At which biaxial strain in the (110) plane does the volume per atom of GaP (zinc blende) reach 20.25 Å³, within 0.02 Å³? We answer this with PBEsol calculations in Quantum ESPRESSO 7.5. Runs can be performed at -0.5, 0, +0.5 and +1 %, but not at any intermediate setting.

The first calculation, at +1 %, yields 20.41 Å³. The result so far is too high. Since stretching a crystal usually gives it more volume, we move to 0 %, which gives 20.11 Å³. Drawing a straight line through the latest two points puts the target near +0.47 %. At +0.5 %, the closest setting, the result is 20.26 Å³. This matches the target of 20.25 Å³ within the tolerance, so the search ends.